This search runs through 13 crystals that contain aluminium one at a time, calculating the estimated Vickers hardness with PET-OMat-S in UPET, until one gives 3.8 GPa within 0.3 GPa. Known values of the formation energy, from previous calculations, for all candidates:

| candidate | formation energy (eV/atom) |
|---|---|
| AlGaPN (Pm) | -0.4600 |
| Al2GaSbAs2 (P3m1) | -0.2967 |
| AlIn4As5 (Cm) | -0.2758 |
| AlGa2In3P6 (P31m) | -0.3260 |
| Al3GaB2As5P (Cm) | -0.1600 |
| AlGa5As4P2 (P1) | -0.3836 |
| AlIn2P3 (I-4m2) | -0.3516 |
| Al4PN3 (Pm) | -1.0237 |
| Al2In2Sb3As (Fmm2) | -0.1646 |
| Al2Ga2PN3 (Cm) | -0.6403 |
| Al4Sb2AsP (Fmm2) | -0.3199 |
| AlIn2As2P (Cm) | -0.3233 |
| Al2InAs3 (Cmc2_1) | -0.3940 |

For crystals that contain aluminium, earlier results link a higher formation energy to a lower estimated Vickers hardness in most cases. Candidates are chosen with this in mind.

1. For AlIn4As5, the first candidate, the estimated Vickers hardness is 4.2 GPa.
2. Too high. A crystal with a higher formation energy is chosen, Al2In2Sb3As (-0.1646 eV/atom), and gives 3.7 GPa.

This matches 3.8 GPa within the tolerance. The search ends here.